### Setting the strain along [010] under uniaxial stress to get the target mean nearest-neighbour distance for FeNi2Ir (Pmm2)

I wanted to find the strain along [010] under uniaxial stress at which FeNi2Ir (Pmm2) has a mean nearest-neighbour distance of 2.5221 Å (tolerance 0.0007 Å), so I ran VASP 6.6.1 with PBE at several settings. Runs are possible only at 0, +0.5, +1 and +1.5 %.

I began with 0 %, which gave 2.5316 Å. The value from my first run was too high, and that run had used the last setting available in that direction. That left one side only, so I tried +0.5 % and got 2.5269 Å. From a linear estimate based on the last two results, the target should lie near +1.01 %. I ran the closest available setting, +1 %, and got 2.5223 Å. This is close enough to 2.5221 Å, and the search ended with that run.